The task is to find the share of Sb replaced by Bi that brings the density of MnCoSb4 (P2/m) to 9.929 g/cm³, within 0.100 g/cm³. Calculations with PBE in VASP answer it. We restrict the search to 0, 25, 50, 75 and 100 %, since the setup allows runs at these settings only.

The first result is 7.804 g/cm³, at 0 %. At the outermost setting the first run gives a value that is too low. The remaining candidates all lie on one side, and the next run, with 25 %, gives 8.598 g/cm³. The last two runs define a straight line that meets the target at roughly 67 %. We take 75 %, the nearest available setting, and obtain 9.913 g/cm³. This is within the tolerance, so the search ends.